**Locating the biaxial strain in the (001) plane that yields the required volume per atom in CoGe (C2/m)**

The volume per atom of CoGe (C2/m) is calculated at several values of biaxial strain in the (001) plane with PET-MAD-S 1.6 in UPET 0.3.1, until it reaches 13.374 Å³ to within 0.060 Å³. Calculations are available only at 0, +1.5, +3 and +4.5 %.

A first run at 0 % yields 12.936 Å³. At this stage the result is too low. It is known that stretching a crystal usually gives it more volume, so the search moved to +3 %, which gave 13.495 Å³.

The target lies between the results at 0 % and +3 %, so the next run is at +1.5 %, between the two. It gives 13.217 Å³. No setting meets the tolerance. The target of 13.374 Å³ lies between the results for the neighbouring settings +1.5 % and +3 %, but neither is close enough. The nearer is +3 %, with 13.495 Å³, and a straight line between the two results reaches the target at about +2.3 %.